I want to find, among 11 crystals of space group Pm that contain phosphorus, one with a shear modulus of 28 GPa within 2 GPa. Each candidate is calculated separately with MACE-MPA-0 in MACE 0.3.16. Here is the mean nearest-neighbour distance of each candidate as known from earlier calculations.

```
candidate,mean nearest-neighbour distance (Å)
Al3P2N,2.1090
Fe3Rh3AsP2,2.3394
Al2B2PN3,1.6921
Al2InP2N,2.1629
Fe3Co3AsP2,2.2586
Al3Ga2InP6,2.3944
Al2InBSb2AsP,2.3694
Ga3In3As4P2,2.4917
Al2In2SbP3,2.4844
Fe3Ir3AsP2,2.3071
AlGa2BP3N,1.9901
```

I choose using a trend from earlier results for crystals of space group Pm that contain phosphorus: where the mean nearest-neighbour distance is larger, the shear modulus is mostly lower. The first candidate is Al2InP2N. Its shear modulus is 38 GPa. The value is too high, so the next candidate is Fe3Ir3AsP2, with a larger mean nearest-neighbour distance of 2.3071 Å. It yields 58 GPa. With Fe3Ir3AsP2 I went further from the target, contrary to the rule of thumb. The mean nearest-neighbour distance alone does not decide the matter, and I go on. To bring the value down I need a larger mean nearest-neighbour distance, so I calculate Ga3In3As4P2 (2.4917 Å) and find 28 GPa. This crystal meets the requirement, and the search ends.